Here we search among 9 crystals that contain aluminium for an elastic constant C11 of 105 GPa. A result within 9 GPa counts as a match. We calculate the candidates one after another with PBE in GPAW 26.7.0. For each candidate, the formation energy is already known from earlier calculations. The table that follows lists them.

```
candidate  structure  formation energy (eV/atom)
AlIn2As2P      I-4m2                      -0.321
SrAlCdSi2       P3m1                      -0.137
Li2AlAg      Heusler                      -0.159
InAlSb2          R3m                      -0.139
AlIn2P3        I-4m2                      -0.368
TiNbAlC        P-6m2                      -0.694
AlNi            R-3m                      -0.415
ScAlN2          P3m1                      -1.408
NbAlRu2      Heusler                      -0.642
```

Earlier results for crystals that contain aluminium show that those with a higher formation energy mostly have a lower elastic constant C11. We can use this to guide our choice among the candidates.

1. We begin the search with Li2AlAg. The result is 48 GPa.
2. Too low, so next comes AlIn2P3 with a lower formation energy of -0.368 eV/atom, giving 124 GPa.
3. A straight line through the last two results puts the target at a formation energy of about -0.316 eV/atom. Of the candidates left, AlIn2As2P comes nearest, with -0.321 eV/atom, and it gives 109 GPa.

That is within the tolerance, which means we have found the crystal we wanted.